This search looks for the pressure that gives Cd2PbTe2Se (Imm2) a minimum direct gap of 1.453 eV ± 0.009 eV. The runs are made with r2SCAN in GPAW 26.7.0. The available settings are limited to 0, 2, 4 and 6 GPa.

The search starts at 0 GPa. The result is 1.405 eV. At the extreme setting of the first run, the value is too low. This leaves settings on one side only. The search moves to 2 GPa. It gives 1.458 eV. This lies within the tolerance. The search ends after two runs. For exactly 1.453 eV, interpolation between the runs gives about 1.81 GPa.